The task is to find the biaxial strain in the (100) plane at which CdSO4 (Pmn2_1) has a volume per atom of 13.394 Å³, give or take 0.020 Å³. We use PET-OMat-S in UPET 0.3.1 and try one setting after another. Only 0, +1, +2 and +3 % are available as settings for the runs, and any answer must be chosen from among them.

To get started, we calculate at 0 % and obtain 13.070 Å³. Because the current value is too low, we need to push it the other way. Here a basic physical fact helps: stretching a crystal usually gives it more volume. Following it, we choose +2 % and obtain 13.383 Å³. That result is close enough to the target, 13.394 Å³, and the search ends after two runs.